Search over biaxial strain in the (111) plane for a set static permittivity of ZnS (zinc blende)

Search for the biaxial strain in the (111) plane that brings the static permittivity of ZnS (zinc blende) to 9.88, within 0.04, using PBE calculations in VASP 6.6.1. We are restricted to -2, -1, 0, +1 and +2 %. Any other setting cannot be run.

First run at 0 %: 9.37.
Result below target, direction not yet known. A further run at -1 % gives 9.17.
A straight line through the last two runs reaches the target at about +2.6 %. Nearest available setting is +2 %, which gives 9.89.
That meets the target of 9.88 within tolerance. No further runs needed.